The aim is to find which of 12 crystals of space group I-42m that contain selenium has a band gap of 2.330 eV, within 0.060 eV, calculating one candidate at a time with PBE in GPAW 26.7.0.

From earlier calculations, volume per atom is already known for each candidate:

```
candidate	volume per atom (Å³)
Zr3HfSe8	24.3
CaZrAl2Se6	22.8
Rb3TaSe4	46.9
ZrAl2PbSe6	23.1
ScZn2CuSe4	24.2
Cu2HgSnSe4	25.6
CaIn2Se4	32.9
NaMn2InSe4	27.7
Cu3SbSe4	23.5
CdCu2SnSe4	25.4
Zr2HfTiSe8	23.9
Zn2AlCuSe4	22.9
```

Guiding the choice is a rule from earlier results for crystals of space group I-42m that contain selenium: a larger volume per atom mostly comes with a larger band gap. The search begins with ZrAl2PbSe6, which gives 0.000 eV. The value lies below the target. A candidate with a larger volume per atom is needed. Rb3TaSe4, at 46.9 Å³, gives 2.331 eV. Here the result is within the tolerance around the target 2.330 eV, so this is the crystal sought.